At what biaxial strain in the (0001) plane does HfTi4Se10 (P-3m1) reach a mean nearest-neighbour distance of 2.5597 Å, within 0.0010 Å? I addressed this with a series of PBE+D3(BJ) calculations in VASP 6.6.1. Calculations can be carried out only at the following settings: -1.6, -0.8, 0, +0.8 and +1.6 %.

The initial calculation at +1.6 % resulted in 2.5796 Å. It is known that stretching a crystal usually moves its atoms apart. As my value so far was too high, I moved to 0 %, where the calculation gave 2.5677 Å.

A linear estimate from the last two runs places the target near -1.08 %. I therefore ran at -0.8 %, the closest setting available, and obtained 2.5621 Å. Since the change was in the right direction but too small, I pushed further, to -1.6 %, and found 2.5570 Å. For the adjacent settings -1.6 % and -0.8 %, the results enclose 2.5597 Å but remain outside the tolerance. I found the closest agreement for -0.8 %, with 2.5621 Å. Linear interpolation between -1.6 % and -0.8 % suggests that the target corresponds to about -1.18 %.

The complete sequence of runs described above is listed in the following table.

| strain (%) | mean nearest-neighbour distance (Å) |
|---|---|
| 1.6 | 2.5796 |
| 0 | 2.5677 |
| -0.8 | 2.5621 |
| -1.6 | 2.5570 |